**FeSn2 (I4/mcm): adjusting strain along [001] under uniaxial stress to reach a set mean nearest-neighbour distance**

This search aimed to find the strain along [001] under uniaxial stress that brings the mean nearest-neighbour distance of FeSn2 (I4/mcm) to 2.751 Å, within 0.001 Å. All runs used CHGNet 0.3.0 in the chgnet package. Calculations could be set up at -2, -1, 0, +1 and +2 % and at no other settings.

Starting at 0 %, we obtained 2.755 Å.

Because stretching a crystal usually moves its atoms apart and the last result was too high, the next setting followed directly: −2 %. Its run gave 2.742 Å.

From a linear estimate through the last two runs, the target lay at about −0.6 %. We ran the nearest available setting, −1 %, and got 2.749 Å.

Neither −1 % nor 0 % gave a result within the tolerance, although 2.751 Å lay between their results and no setting exists between them. The nearer one was −1 %, at 2.749 Å. Interpolating linearly gave roughly −0.7 % for the target.